The density of CrB (I4_1/amd) as a function of pressure

We search for the pressure that brings the density of CrB (I4_1/amd) to 6.67 g/cm³, with a tolerance of 0.02 g/cm³. Each run uses PBEsol in VASP 6.6.1. The choice of settings is limited to 0, 5, 10 and 15 GPa.

At 0 GPa, the first calculation yields 6.42 g/cm³. So far the result is too low. We know that pressure raises the density. This points to 10 GPa as the next setting, which gives 6.61 g/cm³. Fitting a straight line to the last two results puts the target near 13.2 GPa. The run at 15 GPa, the nearest setting, gives 6.70 g/cm³. The search ends without a setting inside the tolerance. The results for 10 GPa and 15 GPa, which are neighbours, enclose the target of 6.67 g/cm³. Of these, 15 GPa comes closest with 6.70 g/cm³. Drawing a straight line between them gives about 13.3 GPa for the target.